You wanted to know which of the 10 films that contain zinc has a work function of 4.52 eV, within 0.03 eV. Since the work function has to be calculated for one candidate at a time, I ran them one after another with PBEsol in VASP.

Earlier calculations give the mean nearest-neighbour distance for every candidate, and I have collected these in the following table.

\begin{tabular}{lrrr}
\hline
candidate & crystal structure & film & mean nearest-neighbour distance (Å) \\
\hline
ZnAlPd(110) & half-Heusler & 4.1 Å & 2.48 \\
Zn4Ni3Ag(010) & Cmmm & 18.0 Å & 2.49 \\
ZrHfZn(110) & I4mm & 4.5 Å & 2.82 \\
ZnNi(110) & P4/mmm & 3.8 Å & 2.42 \\
Zr2ZnNiGe2(010) & Immm & 3.8 Å & 2.55 \\
ZnNiS4(010) & P2\_1/c & 8.6 Å & 2.17 \\
ZnCu3(110) & Pmmm & 4.2 Å & 2.50 \\
ZnCoTe2(10-10) & P-3m1 & 3.6 Å & 2.56 \\
Mg2Zn(001) & C2/m & 14.2 Å & 2.75 \\
MgZnCdO3(100) & P2\_1/m & 11.0 Å & 2.09 \\
\hline
\end{tabular}

Since earlier results for films that contain zinc show that a larger mean nearest-neighbour distance mostly comes with a smaller work function, I let this guide the choice.

To begin with I took ZnAlPd(110), which gave 4.34 eV. To bring the value up, the next candidate needed a smaller mean nearest-neighbour distance, so I took ZnNi(110) (2.42 Å), which gave 4.52 eV. That makes this crystal the one being looked for, and the search stops here.